Choosing the pressure that gives MgB2 (P6/mmm) its target lattice parameter c

Problem: at which pressure does the lattice parameter c of MgB2 (P6/mmm) reach 3.4710 Å, to within 0.0080 Å? This is answered by calculations with PET-OMat-S in UPET. We may carry out runs at 0, 5, 10 and 20 GPa and at no intermediate or additional settings.

Run 1 at 10 GPa: 3.4311 Å. The value so far is too low. Since pressure usually shortens the lattice parameters, the next setting to try is 0 GPa, which gives 3.5135 Å. A straight line through the two latest results meets the target near 5.2 GPa, so the next run is at 5 GPa: 3.4714 Å. This falls within the tolerance, which ends the search.